For Pd2SiGe (Cm), we search for the share of Pd replaced by Pt that gives a lattice parameter a of 12.3712 Å, within 0.0200 Å, using MACE-MPA-0 as implemented in MACE 0.3.16. We compute this quantity only at 0, 25, 50, 87.5 and 100 %.

Starting at 50 %, we obtain a value of 12.4290 Å.
A second run at 0 % gives 12.7495 Å. It is needed because the first value is too high and one run does not show which way to move.
This moves away from the target. Turning to the other side, we run at 87.5 % and obtain 12.3313 Å.
The search ends without a match. Setting 87.5 % gives the closest result, 12.3313 Å, while the target of 12.3712 Å falls between the values for 50 % and 87.5 %. Interpolating linearly, we estimate that the target corresponds to about 72 %.